**Searching among crystals that contain tellurium for a prescribed longitudinal speed of sound**

To identify, among 8 crystals that contain tellurium, a crystal with a longitudinal speed of sound of 3.19 km/s to within 0.03 km/s, r2SCAN calculations in the unnamed plane-wave code are carried out for one candidate after another. The following table lists the known mean atomic mass of all candidates.

```json
[
  {"candidate": "HgCdTe2", "structure": "Cm", "mean atomic mass (u)": 142.1},
  {"candidate": "Pt4GeTe5", "structure": "R-3m", "mean atomic mass (u)": 149.1},
  {"candidate": "FeTeS", "structure": "Pmn2_1", "mean atomic mass (u)": 71.8},
  {"candidate": "GePb4Te5", "structure": "R-3m", "mean atomic mass (u)": 153.9},
  {"candidate": "ZnTe", "structure": "zinc blende", "mean atomic mass (u)": 96.5},
  {"candidate": "Al2GaCd3Bi3Te3", "structure": "Cm", "mean atomic mass (u)": 122.6},
  {"candidate": "GaAg2BTeSe3", "structure": "P1", "mean atomic mass (u)": 82.6},
  {"candidate": "SrCaTe2", "structure": "P4/mmm", "mean atomic mass (u)": 95.7}
]
```

The choice is guided by earlier results for crystals that contain tellurium, in which the longitudinal speed of sound is mostly lower where the mean atomic mass is higher.

Starting with ZnTe, one obtains a longitudinal speed of sound of 3.86 km/s. As the result exceeds the target, the next candidate should have a higher mean atomic mass. Al2GaCd3Bi3Te3, with 122.6 u, yields 3.34 km/s. The next candidate, HgCdTe2, has a higher mean atomic mass, namely 142.1 u, since the last result was too high. Its value is 2.96 km/s. Taken together, the results so far and the rule that guided the search require the sought crystal to have a mean atomic mass between 122.6 u and 142.1 u, yet none of the candidates still untried falls within that interval. The closest result, 3.34 km/s, was that of Al2GaCd3Bi3Te3.